## Finding a crystal with a set band gap among crystals that contain germanium

One of 15 crystals that contain germanium is wanted whose band gap is 1.02 eV within 0.04 eV. The band gap comes from PBE runs in the unnamed code, one crystal per run. The candidates and their mean nearest-neighbour distances, as obtained in earlier calculations:

| candidate | structure | mean nearest-neighbour distance (Å) |
|---|---|---|
| SiGe | R3m | 2.421 |
| MgTi2GeO6 | R3 | 1.940 |
| HfFeGe | P-62m | 2.555 |
| Hf3GeO8 | P-4m2 | 2.014 |
| ZrHfGe2O8 | Pmmm | 1.989 |
| Si8GeSnC2 | Cm | 2.137 |
| Si3GeSn2C4 | P1 | 2.023 |
| Ge3Sn3N8 | Cc | 1.909 |
| SiGe3Sn2 | P3m1 | 2.552 |
| YNbSiGeS8 | I-4m2 | 2.273 |
| ZnGeAsP | P-4 | 2.410 |
| Si3Ge5 | Amm2 | 2.421 |
| Co5Ni3Si2Ge2 | Pmm2 | 2.333 |
| SiGe3 | C2/m | 2.419 |
| Zr4Pd3PtSi3Ge | Pm | 2.595 |

In earlier results for crystals that contain germanium, mean nearest-neighbour distances and band gaps mostly move in opposite directions: a larger mean nearest-neighbour distance, a smaller band gap. The selection follows this trend.

Starting with YNbSiGeS8, the band gap comes out at 0.50 eV.

Since that is too low, Si3GeSn2C4, with a smaller mean nearest-neighbour distance of 2.023 Å, is next. Result: 0.82 eV.

The value falls short of the target, so the next candidate has a smaller mean nearest-neighbour distance. MgTi2GeO6, at 1.940 Å, gives 1.75 eV.

The linear estimate is a mean nearest-neighbour distance of about 2.005 Å. Of the remaining candidates, Hf3GeO8 comes closest with 2.014 Å, and it gives 1.03 eV.

This crystal is the one sought, and the search ends here.